# Share of Hf replaced by Ti needed to reach a target lattice parameter a in HfO2 (P4_2/nmc)

At which share of Hf replaced by Ti does the lattice parameter a of HfO2 (P4_2/nmc) reach 3.36 Å, within 0.01 Å? This is answered here by calculations with PET-MAD-S 1.6 in UPET 0.3.1. Keep in mind that runs exist only for 0, 25, 50, 75 and 100 %, so the answer must be one of these settings.

Run one is made at 75 %. It gives 3.42 Å. That lies too high. To learn which way the value moves, a second run is made at 50 %. It gives 3.49 Å. A straight line through the last two runs reaches the target at about 96 %. The nearest available setting is 100 %, which gives 3.36 Å. Since this lies within the tolerance, the search is finished.